Of 13 films with (11-20) faces, we looked for one with an electron affinity of 3.78 eV to within 0.09 eV, calculating the electron affinity with HSE06 in VASP 6.6.1 for one candidate at a time. The structures had been relaxed beforehand with r2SCAN.

The table below lists the band gap of each candidate from earlier calculations.

```
candidate,crystal structure,film,band gap (eV)
AlTlAsP(11-20),P3m1,10.3 Å,1.16
Cd4Te2SeS(11-20),R3m,4.4 Å,2.81
B3AsP2(11-20),P3m1,9.8 Å,1.19
AlP(11-20),NiAs type,7.2 Å,0.31
MgZn2Se3(11-20),P3m1,4.1 Å,3.51
ZnCdO2(11-20),R3m,3.4 Å,2.92
CdPb4Te4S(11-20),R3m,4.4 Å,1.86
Sn3TeSeS(11-20),P3m1,8.5 Å,1.26
Al3Ga2Sb5(11-20),R3m,8.7 Å,1.31
Sc3AlN4(11-20),R-3m,6.2 Å,2.28
SrAlSnH(11-20),P3m1,4.5 Å,0.75
ScInO3(11-20),R3m,3.4 Å,3.57
ScGaN2(11-20),P3m1,5.0 Å,2.55
```

The choice was guided by earlier results for films with (11-20) faces: a larger band gap mostly went with a smaller electron affinity. The search began with AlP(11-20), at 5.93 eV. Since the result was too high, we chose ScGaN2(11-20), with a larger band gap of 2.55 eV. It gave 2.46 eV. A linear estimate from the last two results gave a band gap of about 1.70 eV. The closest remaining candidate was CdPb4Te4S(11-20) (1.86 eV), which gave 3.42 eV. From a straight line through the two latest results, the target lay near a band gap of 1.60 eV. We took Al3Ga2Sb5(11-20), at 1.31 eV, and obtained 3.83 eV. That matched the target of 3.78 eV, so the search stopped after four runs.